Goal: a band gap of 2.176 eV, within 0.050 eV. Candidates: 11 crystals that contain bromine. Method: GFN1-xTB in tblite 0.8.0, one candidate per run.

From earlier calculations, the volume per atom of each candidate is known:

<table>
<tr><th>candidate</th><th>structure</th><th>volume per atom (Å³)</th></tr>
<tr><td>Ag5Br4F</td><td>I4/mmm</td><td>24.584</td></tr>
<tr><td>CuBr</td><td>zinc blende</td><td>24.501</td></tr>
<tr><td>AgBr</td><td>CsCl type</td><td>22.654</td></tr>
<tr><td>CuAgBr2</td><td>P4/mmm</td><td>22.679</td></tr>
<tr><td>Ag2BrCl</td><td>P-4m2</td><td>29.639</td></tr>
<tr><td>Ag2BrCl</td><td>Imma</td><td>23.456</td></tr>
<tr><td>LiAg3Br2Cl2</td><td>P4mm</td><td>22.391</td></tr>
<tr><td>Cu2BrCl</td><td>Cm</td><td>22.600</td></tr>
<tr><td>Cu3I2Br</td><td>Cm</td><td>28.045</td></tr>
<tr><td>LiAg3Br4</td><td>C2/m</td><td>23.476</td></tr>
<tr><td>Cu3IBr2</td><td>P-3m1</td><td>21.495</td></tr>
</table>

Earlier results for crystals that contain bromine show that a larger volume per atom mostly goes with a larger band gap. This guides the choice.

The search begins with LiAg3Br4, which gives 1.995 eV.

The result is below the target. Next: a crystal with a larger volume per atom, namely CuBr (24.501 Å³). Result: 2.183 eV.

This is the crystal we wanted. It took two runs.